Looking for the right band gap among crystals that contain tin

Here the goal is a band gap of 3.384 eV, to within 0.100 eV, and the candidates are 16 crystals that contain tin. Using LDA in GPAW 26.7.0, we calculate them one at a time. The crystal structures were relaxed beforehand with PBE, a different method from the one used for these values.

The mean atomic mass of every candidate is already known:

| candidate | structure | mean atomic mass (u) |
|---|---|---|
| SnPb3F10 | Pmmm | 66 |
| SnO2 | P6_322 | 50 |
| MnPtSn | half-Heusler | 123 |
| K2SnH6O6 | R-3 | 20 |
| CoNiSn2 | P4/mmm | 89 |
| Ge2SnS3 | Cm | 60 |
| Si3Sn | P3 | 51 |
| Ni2PdSn | Heusler | 86 |
| SnO2 | P4_2/nmc | 50 |
| SiSn3 | R3m | 96 |
| SrHf2SnO6 | P4/mmm | 66 |
| Ba3Ti2SnO9 | Pmm2 | 51 |
| HfSi2SnO8 | P1 | 40 |
| GeSnTeSe | R3m | 99 |
| Sr2HfSnO6 | Fm-3m | 57 |
| GeSnC2 | R3m | 54 |

Earlier results for crystals that contain tin offer a useful guide: those with a higher mean atomic mass mostly have a smaller band gap. The first candidate is CoNiSn2, with a band gap of 0.000 eV. The value lies below the target. A crystal with a lower mean atomic mass should help, so K2SnH6O6 (20 u) is next, giving 3.454 eV. So this is the crystal we set out to find, and it took two runs to get there.